Finding the pressure that gives Sn3PbO4 (Cm) a chosen density

At what pressure does the density of Sn3PbO4 (Cm) reach 7.28 g/cm³, within 0.02 g/cm³? We answer this with calculations using rev-vdW-DF2 in VASP. Only the following settings are available for runs: 0, 0.5, 1 and 2 GPa.

We begin at 0 GPa and obtain 7.16 g/cm³.

Here pressure raises the density. With the value so far too low, that places the next run at 0.5 GPa, and the result there is 7.29 g/cm³. We have reached the target of 7.28 g/cm³ within the tolerance, which ends the search.